For ZnNiCu2 (P4/mmm), we look for the biaxial strain in the (001) plane that gives a mean nearest-neighbour distance of 2.5313 Å within 0.0030 Å, using r2SCAN calculations in the unnamed plane-wave code. Runs are possible only at -1, 0, +1 and +2 %, and the search therefore stays within this set.

We begin with a run at 0 %. It gives 2.5078 Å. So far the value is too low. We know that stretching a crystal usually moves its atoms apart. The next run therefore uses +2 % and returns 2.5403 Å. A linear estimate from the last two runs places the target near +1.4 %. We run at +1 %, the closest setting available, and obtain 2.5328 Å. This lies within the tolerance, and the search ends after three runs.